The aim is to determine the strain along [100] under uniaxial stress at which the minimum direct gap of Sr2HfTiO6 (Amm2) reaches 3.434 eV to within 0.020 eV. The question is addressed through calculations with r2SCAN in GPAW. Runs were possible at -2.4, -1.2, 0, +1.2 and +2.4 % only, and the discussion below is confined to these settings.

At -2.4 %, the initial calculation yields a value of 3.567 eV. The value obtained at the extreme setting used first is too high. This leaves only the settings on one side to be examined, beginning with 0 %, for which the calculation gives 3.313 eV. Drawing a straight line through the two most recent results, the target would be met at approximately -1.1 %. The calculation is therefore made at -1.2 %, the nearest available setting, and gives 3.429 eV. As this value is within the tolerance of the target, the search is concluded, having required three runs in total.